Finding the biaxial strain in the (100) plane that gives Al3InP4 (Amm2) its target volume per atom

At which biaxial strain in the (100) plane does the volume per atom of Al3InP4 (Amm2) hit 21.68 Å³, within 0.06 Å³? We find out by running WC calculations in SIESTA 5.4.2. For this study, runs are limited to -2, -1, 0, +1 and +2 %, with nothing in between.

At 0 %, the first result is 21.95 Å³.

So far the result is too high. We know that stretching a crystal usually gives it more volume, so that points to −2 % as the next setting. It gives 21.38 Å³.

From the last two runs, a linear estimate lands at about −0.9 %. The closest setting we can use is −1 %. Result: 21.66 Å³.

That result is within the tolerance, which wraps up the search after three runs.